Using ABINIT 10.8.3 with PBE, we searched for the shear strain between [1-100] and [11-20] that brought the band gap of BN (wurtzite) to 5.12 eV, within a tolerance of 0.01 eV. The crystal structures had been relaxed with PBEsol before these calculations. Only the settings 0, +1.12, +2.25 and +3.38 % were available for the calculations.

The first run, at 0 %, gave 5.17 eV.

An extreme setting was used first, and its result was too high. This left settings on one side only. Of these, +1.12 % was calculated next, with a result of 5.12 eV. This met the target of 5.12 eV within the tolerance, completing the search after two runs.